Locating a chosen refractive index among crystals of space group Pm

Which of 9 crystals of space group Pm reaches a refractive index of 1.56, within 0.04? We answer by computing candidates in turn with r2SCAN+D3(BJ) in the unnamed code. The geometries come from an earlier relaxation with r2SCAN. Previous calculations provide the band gap for all candidates. The table below collects them.

```
candidate,band gap (eV)
Y2ScGaN4,2.0
Cs4Sn4BrCl11,3.4
Cs2AsPH4O8,5.1
Mg4ClF7,5.1
Ba4ClF7,6.7
Ca4ClF7,6.6
Cs4Sn4Br5Cl7,3.2
ScAl2GaN4,3.7
YScAlGaN4,2.2
```

Previous results on crystals of space group Pm indicate that the refractive index is mostly lower where the band gap is larger. The search relies on this trend. The first candidate is Cs4Sn4BrCl11. Its refractive index comes out as 1.85. The result is too high. We therefore pick a crystal with a larger band gap: Cs2AsPH4O8, at 5.1 eV. It gives 1.55. It matches 1.56 within the tolerance. The search ends after two runs.